Which biaxial strain in the (001) plane gives AlAsO4 (I-4) a density of 2.784 g/cm³, within 0.006 g/cm³? Calculations with MACE-MPA-0+D3(BJ) in MACE 0.3.16 settle this. We can run the calculations only at -1.6, -0.8, 0, +0.8 and +1.6 %.

The first run, at 0 %, gives 2.759 g/cm³. So far the result is too low. We know that stretching a crystal usually lowers its density, so the next run uses −1.6 % and gives 2.817 g/cm³. From the last two runs, a linear estimate gives about −0.69 %. The nearest setting we can use is −0.8 %, and it gives 2.787 g/cm³. That is within the tolerance, so no further runs are needed.

For reference, the next table shows each run from this page in the order in which it was made.

```
strain (%),density (g/cm³)
0,2.759
-1.6,2.817
-0.8,2.787
```